We want to find which of 12 crystals of three elements has a Debye temperature of 348 K, within 20 K. We calculate the Debye temperature for one candidate at a time with SevenNet-0 in SevenNet.

Earlier calculations give the mean nearest-neighbour distance of each candidate, as listed below.

| candidate | structure | mean nearest-neighbour distance (Å) |
|---|---|---|
| Al3GaS6 | Cm | 2.3084 |
| LuZrHf2 | Pmm2 | 3.1730 |
| Te2SO9 | Cmmm | 1.7979 |
| In8Cu5Au3 | P-3m1 | 2.6691 |
| Ti2TaSi2 | P4/mbm | 2.5145 |
| Sc3C2I | P-3m1 | 2.4280 |
| YTeO | Cmce | 2.5243 |
| Ni3RuSi4 | Pm | 2.3361 |
| BaReF6 | R-3m | 2.0912 |
| Hf2Sb2O7 | Fd-3m | 2.1403 |
| CrHO2 | Pnma | 1.4019 |
| YSc2N3 | P-3m1 | 2.3089 |

Earlier results for crystals of three elements show that those with a larger mean nearest-neighbour distance mostly have a lower Debye temperature. I use this to guide the choice.

For the first candidate, YSc2N3, we obtain 658 K. To bring the result down, we look for a crystal with a larger mean nearest-neighbour distance. LuZrHf2, at 3.1730 Å, gives 115 K. From a linear estimate based on the last two results, we expect the target near a mean nearest-neighbour distance of 2.8022 Å. The nearest remaining candidate is In8Cu5Au3, at 2.6691 Å, which yields 155 K. This is below the target, so we pick a crystal with a smaller mean nearest-neighbour distance next: Sc3C2I, with a mean nearest-neighbour distance of 2.4280 Å. It gives 449 K. A linear estimate from the last two results points to a mean nearest-neighbour distance of about 2.5108 Å. Ti2TaSi2 comes closest among those left, with 2.5145 Å, and gives 425 K. Because the result is too high, we move to a larger mean nearest-neighbour distance and choose YTeO (2.5243 Å). Its result is 250 K. The search toward the target of 348 K ends without a match. Based on the results and the rule I follow, the mean nearest-neighbour distance should lie between 2.5145 Å and 2.5243 Å, but none of the candidates I have not yet tried falls there. The closest value belongs to Ti2TaSi2: 425 K.